Among 9 crystals that contain lead, which one has a band gap of 0.56 eV, within 0.06 eV? I find out with PBE calculations in GPAW 26.7.0, one crystal at a time.

Earlier calculations give the formation energy for each candidate, as listed here.

| candidate | formation energy (eV/atom) |
|---|---|
| Si3Ge2PbC2 (Cm) | 0.280 |
| Pb4TeS3 (Cm) | -0.478 |
| AlCuPbAs2 (Pmmm) | 0.177 |
| HgPbS2 (I4/mcm) | -0.197 |
| ZnPb2SeS2 (P3m1) | -0.479 |
| GePb2SeS2 (P3m1) | -0.423 |
| SrSn2PbO6 (Amm2) | -1.780 |
| Pb2SeS (Fd-3m) | -0.553 |
| Cs2Pb2I3F3 (Pmm2) | -1.745 |

I choose the candidates using a trend from earlier results: among crystals that contain lead, the band gap is mostly smaller where the formation energy is higher. Starting with HgPbS2, I find 0.22 eV. I need a higher value, so I go to a crystal with a lower formation energy. For ZnPb2SeS2, with -0.479 eV/atom, I get 0.72 eV. I draw a straight line through the last two points and read off a formation energy of about -0.389 eV/atom. Among those left, GePb2SeS2 (-0.423 eV/atom) is nearest, and I get 0.47 eV. Since the value is too low, I move to Pb4TeS3, whose formation energy is lower at -0.478 eV/atom. The result is 0.56 eV. The result for Pb4TeS3 is 0.56 eV, which meets the target. I stop here after four runs.